For GaInN2 (P-4m2), we look for the biaxial strain in the (110) plane that brings the volume per atom to 13.56 Å³, allowing a tolerance of 0.02 Å³. Each run is a PBE calculation in VASP 6.6.1. Calculations can be run only at the settings -2, -1, 0, +1 and +2 %.

At +1 %, the first calculation yields 13.92 Å³.

We know that stretching a crystal usually gives it more volume. With the current value too high, this points to 0 % as the next setting, and the run there gives 13.81 Å³.

If we draw a straight line through the last two results, it meets the target near −2.3 %. We therefore run at −2 %, the closest available setting, and obtain 13.56 Å³.

This is within the tolerance, so the search ends here.